The task was to set the pressure so that CdSnO2 (P4mm) had a lattice parameter a of 3.837 Å, within 0.002 Å. Calculations with LDA in CP2K answered it. The available settings were 0, 1.5, 3 and 4.5 GPa. No others could be used.

First we tried 0 GPa. That gave 3.868 Å. Pressure usually shortens the lattice parameters. The value so far was too high, so this fixed the side to search. We ran 1.5 GPa and obtained 3.850 Å. A linear estimate put the target at about 2.6 GPa. The next run used 3 GPa, the nearest setting. Result: 3.837 Å. The result was close enough to the target of 3.837 Å. The search ended after three runs.